Search for the biaxial strain in the (100) plane that gives CuAuSn2 (Imm2) a target mean nearest-neighbour distance

The question is at which biaxial strain in the (100) plane the mean nearest-neighbour distance of CuAuSn2 (Imm2) reaches 2.6710 Å, within 0.0050 Å. Calculations with PET-MAD-S 1.6 in UPET answer it. Only the settings -3, -1.5, 0, +1.5 and +3 % are available for runs.

The first run is made at 0 %. It gives 2.6496 Å.

The current value is too low. It is known that stretching a crystal usually moves its atoms apart. The next setting is chosen on that basis. The run uses +3 %. It gives 2.6957 Å.

By a straight line through the last two points, the target lies near +1.4 %. +1.5 % is the nearest setting available. It yields 2.6719 Å.

This lies within the tolerance. The search ends after three runs.